### Setting the biaxial strain in the (001) plane to hit a target mean nearest-neighbour distance for YMgAuPb (F-43m)

To find the biaxial strain in the (001) plane that gives YMgAuPb (F-43m) a mean nearest-neighbour distance of 3.1358 Å (within 0.0004 Å), I ran SevenNet with SevenNet-0 at several settings. Keep in mind that the settings are limited to -1, 0, +1 and +2 %.

First I tried −1 %. The result was 3.1331 Å. The value so far is too low. We know that stretching a crystal usually moves its atoms apart. So I tried +1 % next. It gives 3.1361 Å.

This lies within the tolerance of the target. The search took two runs. Interpolating between runs, exactly 3.1358 Å would be reached at about +0.80 %.